Task: pick out, from 11 crystals that contain boron, one with a band gap of 0.864 eV (within 0.200 eV). The band gap comes from r2SCAN runs in GPAW 26.7.0, one crystal per run. The known values of mean atomic mass for the candidates are as follows.

| candidate | mean atomic mass (u) |
|---|---|
| SrAl2B2O7 (R32) | 22.9 |
| Al2BN3 (P3m1) | 17.8 |
| AlB2P3 (I-4m2) | 23.6 |
| ScZrBC2 (Cmcm) | 34.2 |
| AlGaIn2BSb5 (C2) | 94.6 |
| BBr3 (P6_3/m) | 62.6 |
| B6P5N (Cm) | 19.5 |
| B6O (R-3m) | 11.6 |
| InBAs2 (R3m) | 68.9 |
| HfTiB4 (P6/mmm) | 44.9 |
| AlBAs2 (Cm) | 46.9 |

Earlier work on crystals that contain boron helps here. In those crystals, the band gap mostly falls as the mean atomic mass rises. So we pick candidates accordingly.

AlGaIn2BSb5 comes first. Its band gap is 0.242 eV. That is too low. So we pick a crystal with a lower mean atomic mass: InBAs2, whose mean atomic mass is 68.9 u. It gives 0.000 eV. Against the rule of thumb, InBAs2 takes us further from the target. The mean atomic mass is clearly not the only factor. We keep going. A lower mean atomic mass should bring the value up. So we try BBr3, at 62.6 u. The result is 0.261 eV. A straight line through the last two results puts the target at a mean atomic mass of about 48.0 u. Of the candidates left, AlBAs2 comes nearest, at 46.9 u, and it gave 0.742 eV. So this crystal is the one sought. We stop here.